### The minimum direct gap of MgZnO2 (R3m) as a function of thickness of a film with (11-20) faces: locating the target

This part of the work searches over thickness of a film with (11-20) faces for MgZnO2 (R3m) until its minimum direct gap matches 2.193 eV to within 0.010 eV, using PBE+D3(BJ) calculations in SIESTA. Before these calculations, we relaxed all structures with PBEsol. Only 4.9, 6.5, 8.1 and 9.7 Å are open to us as settings for the runs.

Starting from 4.9 Å, we get 2.353 eV. A value that is too high from the very end of the range narrows things down to one side. Our next run therefore used 8.1 Å, and it returned 2.192 eV. This meets the target of 2.193 eV within the tolerance, and the search is finished.